Picking one of the crystals that contain tin by its effective hole mass

The search runs over 11 crystals that contain tin. The target effective hole mass is 1.2 mₑ, within 0.1 mₑ. One candidate at a time gets a PBEsol calculation in GPAW 26.7.0.

The table below lists the band gap for each candidate. These values come from earlier calculations.

```
candidate    structure  band gap (eV)
HfTiSiSnO8        Pmmm           1.41
Si4Ge5Sn           I-4           0.49
Si5SnN8             Pm           2.96
MgHfZnSnO6          R3           3.10
TiSiSn2O8          P-1           1.87
SiGeSn2O8         Imm2           1.66
SiGeSnC3            Cm           0.91
Rb2SnPbIBr5       Pmmm           0.57
Ag2SnCl6         Fm-3m           1.39
ZrGe2SnO8         C222           2.13
BaZrTiSnO6       F-43m           2.20
```

We can lean on earlier results for crystals that contain tin. In those, the effective hole mass is mostly larger where the band gap is larger. So we pick candidates with that in mind.

The first candidate is Rb2SnPbIBr5. Its effective hole mass comes out at 0.1 mₑ. Below target. We go to HfTiSiSnO8, with its larger band gap of 1.41 eV, and get 2.2 mₑ. A linear estimate from the last two points says the band gap should be about 1.01 eV. The closest remaining candidate is SiGeSnC3, with 0.91 eV. Its result is 0.4 mₑ. Fit a line through the two latest results. It suggests a band gap of roughly 1.13 eV. Among the rest, Ag2SnCl6 is closest with 1.39 eV. That gives 1.2 mₑ. This meets 1.2 mₑ within the tolerance. So the search has found its crystal.